Searching crystals that contain nickel for a chosen density

Which of these 12 crystals that contain nickel reaches a density of 7.7 g/cm³? A miss of up to 0.3 g/cm³ is allowed. We compute the density of one candidate after another, using PET-OMat-S in UPET.

We start from the mean atomic mass, which is known for all candidates:

```
candidate   structure  mean atomic mass (u)
Ni3Au           Fm-3m                  93.3
Al3NiRu          I4mm                  48.1
BaNi2AsP         I4mm                  72.1
InNi3            Pmmm                  72.7
MnNiPI           P3m1                  67.9
NiCuAg4Sn2         Pm                  98.9
FeNi             P4mm                  57.3
NiPtRu2         P-6m2                 114.0
CdNiBi8          C222                 184.3
MnCoNi2          P3m1                  57.8
Fe2Ni3Pd3          Pm                  75.9
NiIr2            Immm                 147.7
```

Earlier results for crystals that contain nickel show a pattern. Those with a higher mean atomic mass mostly have a higher density. This guides our choice.

First up is InNi3, with a result of 9.2 g/cm³.

A lower mean atomic mass should bring the value down. So we try FeNi, at 57.3 u. The result is 8.5 g/cm³.

That is too high. So we pick a crystal with a lower mean atomic mass: Al3NiRu, whose mean atomic mass is 48.1 u. It gives 6.0 g/cm³.

After three runs, the search stops without finding the crystal. The results and the guiding rule point to a mean atomic mass between 48.1 u and 57.3 u. No candidate left untried lies in that interval. The nearest was FeNi, with 8.5 g/cm³.